Thickness of a film with (0001) faces as a control on the electron affinity of Rb3Sb (P6_3/mmc)

We sought the thickness of a film with (0001) faces at which the electron affinity of Rb3Sb (P6_3/mmc) reached 1.60 eV to within 0.01 eV, using revPBE+D3(BJ) calculations in VASP 6.6.1. All structures had first been relaxed with PBEsol. Only the settings 5.6, 11.1, 16.7 and 22.3 Å were accessible to the calculations.

We started at 5.6 Å, which gave 1.56 eV.

Because the first run, at an extreme setting, already gave a value that was too low, the search could only move in one direction. 11.1 Å came next and gave 1.60 eV.

It was within the tolerance, so the search stopped there.